**Finding the pressure at which HfC (rock salt) reaches a given lattice parameter a**

To find the pressure that gives HfC (rock salt) a lattice parameter a of 4.594 Å within 0.005 Å, I ran PBEsol calculations in the unnamed code. The available settings for runs are 0, 4, 8 and 16 GPa, and no others.

I started at 0 GPa, which gives 4.607 Å. The value so far is too high. Since pressure usually shortens the lattice parameters, the next run was 8 GPa, which gave 4.560 Å. The linear estimate from the last two runs is about 2.2 GPa. The closest setting available is 4 GPa, giving 4.583 Å. There is no setting that meets 4.594 Å within the tolerance. The results for the neighbouring settings 0 GPa and 4 GPa lie on either side of it, and neither is close enough. 4 GPa is the closer one, at 4.583 Å. Joining the two results with a straight line gives about 2.2 GPa for the target.